# Crystals that contain tantalum screened for a given formation energy

The question was which of 10 crystals that contain tantalum would give a formation energy of -0.207 eV/atom, with a tolerance of 0.030 eV/atom. Candidates were calculated one after the other with PBEsol in GPAW. Before the search, the mean atomic mass of every candidate was already known. The values are listed here.

```
candidate,structure,mean atomic mass (u)
TaAlCuAg,P4mm,94.84
Ta3V7Ge6,P-62m,83.45
Ta6GeSn,Pm-3,159.63
TaFeSe2O2,P2/m,71.12
TiTaSi2Ge2,F222,71.71
Ta2Co3NiRu2,C2/m,99.94
Ti3TaSi8,C222,45.77
Zr2Ta3,R-3m,145.06
ZrTa2C3,I4/mmm,81.53
HfTa2W2MoC6,Pm,89.67
```

We used a trend seen in earlier results for crystals that contain tantalum: a higher mean atomic mass mostly went with a higher formation energy.

TiTaSi2Ge2 was taken first, and its formation energy came out at -0.504 eV/atom.

The value fell short of the target, so the search turned to a crystal with a higher mean atomic mass, Ta2Co3NiRu2 at 99.94 u. The result was -0.224 eV/atom.

This was the crystal in question, found after two runs.